### Which pressure gives YAlO3 (R32) the density we want

So for YAlO3 (R32), we're looking for the pressure where the density comes out at 4.89 g/cm³, within 0.01 g/cm³. The runs are r2SCAN, done in the unnamed plane-wave code. Runs are possible at 0, 2, 4, 6 and 8 GPa. That's the full list.

Let's begin at 0 GPa. We get 4.79 g/cm³.

So far the value is too low. We know that pressure raises the density. So the next setting is 4 GPa. It gives 4.89 g/cm³.

That is close enough to 4.89 g/cm³. The search is done after two runs.